### Finding the pressure that gives Ti2NbMo3N6 (P3m1) a chosen mean nearest-neighbour distance

For Ti2NbMo3N6 (P3m1), the question is which pressure brings the mean nearest-neighbour distance to 2.1449 Å within 0.0008 Å. Calculations with MACE-MPA-0 in MACE were used to find out. For this part of the report, the only settings that could be modelled were 0, 2.5, 5 and 7.5 GPa.

The first run, at 7.5 GPa, gives 2.1287 Å. It is known that pressure usually brings the atoms closer together. As the result up to this point was too low, this pointed towards 2.5 GPa, which gave 2.1395 Å.

A linear estimate based on the last two runs gives about 0.0 GPa. The nearest available setting is 0 GPa, and there the result is 2.1453 Å. This is close enough to 2.1449 Å to meet the tolerance, and so the search ended.